The question is at which isotropic strain the band gap of ZnF2 (rutile) comes to 3.49 eV, within 0.01 eV. It is settled by PBE calculations run in the unnamed code. The settings open to us are limited to 0, +0.6, +1.2, +1.8, +2.4 and +3 %.

First run at 0 % gives 3.52 eV. First run at an end of the range: too high. Remaining settings all lie on one side, and +1.8 % is next, with 3.42 eV. By a straight line through the last two points, the target lies at about +0.54 %. The run at +0.6 %, the closest setting available, gives 3.49 eV. This is within the tolerance, so the search ends.